Identification of a crystal of prescribed effective electron mass among crystals of three elements

An effective electron mass of 0.74 mₑ, to within 0.02 mₑ, is sought among 8 crystals of three elements. One candidate at a time is calculated with LDA in SIESTA. The geometries used here had been relaxed with PBEsol. The table below lists the candidates together with their band gap, as obtained in earlier calculations.

```
candidate          band gap (eV)
Zr3Hf2O10 (C2/m)             3.3
ZrHfO4 (Pmmm)                3.4
Al2BP3 (I-4m2)               0.7
Hf2Pb3S7 (I4/mmm)            0.3
NaLiTe (Pnma)                2.2
Hf3SnO8 (Amm2)               2.8
Si3SnC4 (Amm2)               0.8
Si4GeSn (C222_1)             0.4
```

The choice is guided by earlier results for crystals of three elements, in which the effective electron mass is mostly larger where the band gap is larger.

1. For Hf3SnO8, the first candidate, an effective electron mass of 0.53 mₑ is calculated.
2. The value falls short of the target. Next, ZrHfO4 is chosen for its larger band gap (3.4 eV), and 0.73 mₑ is obtained.

The crystal looked for is thus identified, its result matching the target of 0.74 mₑ.